It was to be found at which strain along [010] under uniaxial stress the minimum direct gap of Li8SiGeO8 (Amm2) comes to 4.38 eV, within 0.01 eV. For this, calculations were run with PBE+D3 in SIESTA 5.4.2. The crystal structures had been relaxed with PBE before these calculations were made. The settings at which runs are possible are limited to -0.5, 0, +0.5 and +1 %.

The search was started at 0 %, where 4.44 eV was obtained. Too high a value was obtained, and one run does not show which way to go. A second run at +0.5 % gave 4.41 eV. A linear estimate from the last two runs puts the target at about +1.00 %, so the nearest setting available, +1 %, was used next. It gave 4.38 eV. This lies within the tolerance, and the search was stopped after three runs.